Here is our question. Which of 11 crystals that contain tungsten has a formation energy of -0.603 eV/atom, within 0.100 eV/atom? We calculate the formation energy for one candidate at a time, using PBEsol in Quantum ESPRESSO 7.5.

Before starting, look at the mean atomic mass. The table gives it for all candidates.

\begin{tabular}{lrr}
\hline
candidate & structure & mean atomic mass (u) \\
\hline
TiWO5 & Pmn2\_1 & 44.53 \\
TaWSi4 & C2/m & 79.52 \\
WMo2N3 & C2/m & 69.63 \\
HfTiW2O8 & P1 & 60.17 \\
HfTiW2Mo2 & Imm2 & 130.99 \\
WO3 & P2\_1/c & 57.96 \\
NbW & CsCl type & 138.37 \\
RuW7 & P-4m2 & 173.49 \\
Ta2W & Fmmm & 181.91 \\
BaWO4 & I4\_1/a & 64.19 \\
Sr2CdWS6 & I4/m & 66.39 \\
\hline
\end{tabular}

Earlier work on crystals that contain tungsten gives us a hint. If the mean atomic mass is higher, the formation energy is mostly higher as well. We follow this hint when choosing.

First we calculate Sr2CdWS6. The result is -1.027 eV/atom. This falls short of the target. Next we look for a higher mean atomic mass. We take TaWSi4, whose mean atomic mass is 79.52 u. It yields -0.483 eV/atom. A linear estimate from the last two results places the target near a mean atomic mass of 76.62 u. The closest remaining candidate is WMo2N3, at 69.63 u, giving -0.564 eV/atom. This crystal fits. The search is over.